Which of 13 crystals that contain sulfur has a Debye temperature of 1024.2 K, within 20.0 K? We calculate the Debye temperature with AM05 in VASP 6.6.1, one candidate at a time. The mean atomic mass of each candidate is already known and is listed below.

```
candidate,structure,mean atomic mass (u)
BeS,zinc blende,20.54
SrS,rock salt,59.84
Cd2SeS,P-4m2,83.96
Zn2SO,P-4m2,44.70
Be4SO3,P-43m,14.51
CdS,wurtzite,72.23
SnS,rock salt,75.38
SrMgS2,P4/mmm,44.01
Hg2SeS,P-4m2,128.05
MgS,rock salt,28.18
WS3,ReO3 type,70.00
ZnS,wurtzite,48.72
Mg2SeS,P-4m2,39.91
```

For crystals that contain sulfur, earlier results suggest that the Debye temperature is mostly lower where the mean atomic mass is higher. We use this as a guide.

BeS is the first candidate. Its result is 713.2 K.

The value is too low. Be4SO3, whose mean atomic mass is lower at 14.51 u, comes next and gives 1020.1 K.

This matches the target of 1024.2 K within the tolerance, so this crystal is the one we were looking for, found after two runs.